Which of the sheets that contain nitrogen has the wanted electron affinity

We search 8 sheets that contain nitrogen for one with an electron affinity of 2.1 eV, within 0.1 eV. Each candidate is calculated separately with r2SCAN+D3(BJ) in VASP.

We already have the band gap of every candidate from earlier calculations. The table shows them.

| candidate | form | band gap (eV) |
|---|---|---|
| ZrBrN | 3 layers | 2.227 |
| AgNO2 | 3 layers | 0.974 |
| FeSn2C6N6 | single layer | 4.186 |
| BN | single layer | 5.236 |
| B2AsN | single layer | 1.539 |
| ZrIN | 2 layers | 1.717 |
| ZrNCl | single layer | 2.206 |
| B4PN3 | 2 layers | 3.303 |

In sheets that contain nitrogen, a smaller electron affinity mostly goes with a larger band gap, according to earlier results. This guides the search. We start with BN, which gives 0.8 eV. The value is below the target. We move to a smaller band gap and try FeSn2C6N6 (4.186 eV), which gives 1.6 eV. A straight line through the last two results puts the target at a band gap of about 3.530 eV. Of the remaining crystals, B4PN3 comes nearest (3.303 eV). It gives 2.9 eV. Across three runs, the search did not reach its goal. The data and the guiding rule place the wanted band gap between 3.303 eV and 4.186 eV. There is no untried candidate in that interval. The nearest value was 1.6 eV, for FeSn2C6N6.